Searching films that contain magnesium for a target work function

Which of 12 films that contain magnesium has a work function of 3.29 eV, within 0.03 eV? The work function is calculated with PBEsol in VASP 6.6.1, one candidate at a time.

The table lists the mean nearest-neighbour distance of every candidate, as known from earlier calculations.

```json
[
  {"candidate": "MgAlPd2(110)", "crystal structure": "–", "film": "9 Å, Mg at the surface", "mean nearest-neighbour distance (Å)": 2.5575},
  {"candidate": "MgTi2Ag9(111)", "crystal structure": "–", "film": "7 Å, Ti at the surface", "mean nearest-neighbour distance (Å)": 2.8725},
  {"candidate": "MgAl7(11-20)", "crystal structure": "R-3m", "film": "7.2 Å", "mean nearest-neighbour distance (Å)": 2.7837},
  {"candidate": "Mg3Ag(0001)", "crystal structure": "P6_3/mmc", "film": "12.2 Å", "mean nearest-neighbour distance (Å)": 2.9427},
  {"candidate": "MgAg(10-10)", "crystal structure": "R-3m", "film": "3.5 Å", "mean nearest-neighbour distance (Å)": 2.7774},
  {"candidate": "LuMg(11-20)", "crystal structure": "–", "film": "10 Å, Lu at the surface", "mean nearest-neighbour distance (Å)": 3.2102},
  {"candidate": "Mg4Ni3(001)", "crystal structure": "C2/m", "film": "16.0 Å", "mean nearest-neighbour distance (Å)": 2.4614},
  {"candidate": "MgFeF4(100)", "crystal structure": "Cmmm", "film": "10.0 Å", "mean nearest-neighbour distance (Å)": 1.9792},
  {"candidate": "MgCu2O3(100)", "crystal structure": "Pmmn", "film": "6.0 Å", "mean nearest-neighbour distance (Å)": 1.8791},
  {"candidate": "MgFeCuMo(110)", "crystal structure": "P4mm", "film": "3.7 Å", "mean nearest-neighbour distance (Å)": 2.4804},
  {"candidate": "MgPb(100)", "crystal structure": "C2/m", "film": "21.9 Å", "mean nearest-neighbour distance (Å)": 3.1398},
  {"candidate": "MgAl(10-10)", "crystal structure": "R-3m", "film": "3.5 Å", "mean nearest-neighbour distance (Å)": 2.8129}
]
```

Among films that contain magnesium, a larger mean nearest-neighbour distance has mostly gone with a smaller work function in earlier results, and the choice follows this. MgFeF4(100) comes first and yields 5.45 eV. Above the target, so a larger mean nearest-neighbour distance is needed: LuMg(11-20), at 3.2102 Å, gives 3.31 eV. This is the crystal sought. The search took two runs.